# Finding the biaxial strain in the (001) plane that gives Li2TaNbO6 (C2) a chosen mean nearest-neighbour distance

Which biaxial strain in the (001) plane gives Li2TaNbO6 (C2) a mean nearest-neighbour distance of 2.0018 Å, within 0.0005 Å? To find out, we calculate the mean nearest-neighbour distance with MACE-MPA-0 in MACE at several settings. The choice is restricted to -4.5, -3, -1.5 and 0 %, since these are the only settings at which a run can be made.

The search opens with a run at 0 %, which gives 2.0042 Å. So far the value is too high. Physics gives a clear hint here: stretching a crystal usually moves its atoms apart. Following that hint, we move to -1.5 % and obtain 2.0021 Å. The search is finished, since this value is close enough to 2.0018 Å. It took two runs.